This search covers 13 films that contain sulfur. The goal is an ionisation energy of 6.16 eV within 0.09 eV, and candidates are calculated one after another using r2SCAN in the unnamed plane-wave code.

From earlier calculations, the band gap of each candidate is already known:

```json
[
  {"candidate": "SrSnS3(010)", "crystal structure": "Pnma", "film": "5.8 Å", "band gap (eV)": 2.0},
  {"candidate": "ZnBe3Te2S2(11-20)", "crystal structure": "R3m", "film": "5.8 Å", "band gap (eV)": 2.0},
  {"candidate": "Cd3SeS2(100)", "crystal structure": "Imm2", "film": "4.2 Å", "band gap (eV)": 2.4},
  {"candidate": "RuS2(001)", "crystal structure": "Pa-3", "film": "5.6 Å", "band gap (eV)": 1.1},
  {"candidate": "SrS3(010)", "crystal structure": "Aea2", "film": "12.1 Å", "band gap (eV)": 1.5},
  {"candidate": "LaAgSO(100)", "crystal structure": "P4/nmm", "film": "8.2 Å", "band gap (eV)": 1.6},
  {"candidate": "Ag2GeTeS2(100)", "crystal structure": "Imm2", "film": "6.2 Å", "band gap (eV)": 0.9},
  {"candidate": "Ra4Ba6Sr5S15(100)", "crystal structure": "–", "film": "11 Å, Ra at the surface", "band gap (eV)": 2.1},
  {"candidate": "Zn4SeS3(11-20)", "crystal structure": "P3m1", "film": "3.8 Å", "band gap (eV)": 3.5},
  {"candidate": "BaTiS4(001)", "crystal structure": "C2/c", "film": "13.9 Å", "band gap (eV)": 1.6},
  {"candidate": "ZnS(110)", "crystal structure": "zinc blende", "film": "11.6 Å", "band gap (eV)": 2.9},
  {"candidate": "InCdSbS(11-20)", "crystal structure": "R3m", "film": "6.6 Å", "band gap (eV)": 1.4},
  {"candidate": "Si2SO3(100)", "crystal structure": "–", "film": "8 Å, S at the surface", "band gap (eV)": 1.1}
]
```

Among films that contain sulfur, a larger band gap has mostly gone with a higher ionisation energy in earlier results, and this guides which candidate to try next.

Starting with Zn4SeS3(11-20), we obtain 6.47 eV. Too high. We move to a crystal with a smaller band gap, namely Cd3SeS2(100) (2.4 eV), which gives 6.14 eV. Cd3SeS2(100), at 6.14 eV, is close enough to 6.16 eV, and the search ends.